## Finding the biaxial strain in the (0001) plane that gives GeSn3C2 (P6_3mc) the wanted volume per atom

Using VASP with r2SCAN, I searched for the biaxial strain in the (0001) plane at which the volume per atom of GeSn3C2 (P6_3mc) comes to 19.38 Å³, within 0.03 Å³. The settings we could run are -2.25, -1.5, -0.75 and 0 %. Nothing in between was computed.

Starting point 0 %, result 19.84 Å³. Stretching a crystal usually gives it more volume. Given that the value is too high, -0.75 % is the sensible next setting, and it gives 19.60 Å³.

Drawing a straight line through the last two results puts the target near -1.44 %. I ran the nearest setting, -1.5 %, and got 19.37 Å³. That meets the target of 19.38 Å³ within the tolerance. The search is finished.